At which pressure does the lattice parameter a of ZnHgTeS (P3m1) come to 4.112 Å, within 0.008 Å? This is determined with PBEsol in VASP. Calculations are available only at 0, 1.5, 3, 4.5 and 6 GPa.

The first run, at 6 GPa, gives 3.996 Å. As pressure usually shortens the lattice parameters and the result so far is too low, the search moves to 3 GPa, giving 4.071 Å. A straight line through the last two runs reaches the target at about 1.4 GPa. The nearest available setting, 1.5 GPa, gives 4.114 Å. This lies within tolerance, so the search stops after three runs.